So, for InP (zinc blende), we're looking for the strain along [001] under uniaxial stress where the band gap comes out at 0.594 eV, within 0.005 eV. Each run is a PBE+D3(BJ) calculation in VASP 6.6.1. Our options for the calculation are 0, +0.8, +1.6 and +2.4 %. Any answer has to be one of these.

Our first run is at 0 %, and it returns 0.623 eV. Look at where we started: an end of the range, and the value was already too high. Only one direction is left, so we go to +0.8 %, which gives 0.593 eV.

So we are within the tolerance of the target and can stop here. To get exactly 0.594 eV, interpolation between the runs suggests about +0.773 %.